**Finding the strain along [111] under uniaxial stress that gives BAs (zinc blende) the wanted density**

At which strain along [111] under uniaxial stress does the density of BAs (zinc blende) reach 5.078 g/cm³, within 0.007 g/cm³? To answer this, we ran PBEsol calculations in VASP. Keep in mind that results exist only at 0, +1.2, +2.4 and +3.6 %.

The search begins at +2.4 %, with a result of 5.123 g/cm³. The value so far is too high. Since stretching a crystal usually lowers its density, the next setting to try is +3.6 %, which gives 5.074 g/cm³. This lands within the tolerance around the target of 5.078 g/cm³, so no further runs are needed. By interpolation between runs, the setting for exactly 5.078 g/cm³ is about +3.50 %.